**Locating the pressure that yields a desired minimum direct gap for HfSnO4 (P-4m2)**

At which pressure does the minimum direct gap of HfSnO4 (P-4m2) reach 2.269 eV, within 0.020 eV? We answer this with PBEsol calculations in SIESTA. Runs can be carried out only at 0, 5, 10, 15 and 20 GPa, with no intermediate settings.

The search begins at 0 GPa, with a result of 1.786 eV. The opening run at the edge of the range produced a value that is too low. With one side excluded, the search continues at 10 GPa, which yields 2.047 eV. Linear estimation from the two latest runs gives about 18.5 GPa. The nearest available setting is 20 GPa, which returns 2.260 eV. This lies within the tolerance, and the search ends after three runs.